Which of 11 crystals that contain copper has a density of 3.443 g/cm³, within 0.300 g/cm³? The search answers this by calculating one candidate at a time with PBEsol in VASP 6.6.1. The mean atomic mass is known for all candidates. The table lists it.

```
candidate      structure  mean atomic mass (u)
AlGaCu2Se2O2          C2                 51.72
Al5Cu               Cmmm                 33.08
Cu4Hg2GeSnSe8       Amm2                 92.40
InCuO3               R3m                 45.27
LiCu2          CdI2 type                 44.68
Cu3Au              P-6m2                 96.90
Al3CuRu2            Cmmm                 57.77
TiTaCu2             Pmmm                 88.98
Sc2CuAgS4         P222_1                 48.70
CuAg           CsCl type                 85.71
ZrTiCu              I4mm                 67.55
```

Within crystals that contain copper, the density is mostly higher where the mean atomic mass is higher. This rule from earlier results directs the search.

A first calculation for TiTaCu2 yields a density of 10.471 g/cm³.

Too high a value calls for a lower mean atomic mass. The next candidate is Al5Cu, at 33.08 u. The result is 3.608 g/cm³.

This is within the tolerance. This crystal is the one sought.